The search described below seeks the biaxial strain in the (0001) plane at which Sc2Te2Se (R-3m) has a band gap of 0.324 eV, within 0.002 eV, with every run done with rVV10 in the unnamed plane-wave code. Runs are available at 0, +0.8, +1.6 and +2.4 % and at no other settings, which means the setting in question can only be one of these.

The first run, at 0 %, gives 0.210 eV.

The first run sat at one end of the available settings, and its value came out too low. That left settings on one side only, so the search moved to +1.6 %, which gave 0.323 eV. The target of 0.324 eV is reached at +1.6 %, which gives 0.323 eV, after two runs.